## Finding the biaxial strain in the (0001) plane that gives Al5Cu5Ru2 (R3) a wanted in-plane stress

The aim is to find the biaxial strain in the (0001) plane at which Al5Cu5Ru2 (R3) has an in-plane stress of -2.7 GPa, to within 0.5 GPa. Runs are made with PBE in VASP 6.6.1. The available settings are -2, -1, +1 and +2 %. Runs at other values are not possible.

Run 1 is at -2 %. It gives -5.6 GPa. Current value: too low. Because more stretching needs more tensile stress, the search moves toward -1 %. Result: -2.6 GPa.

This is within the tolerance, so the search stops here. Between the runs, an interpolation puts the exact value of -2.7 GPa at about -1.03 %.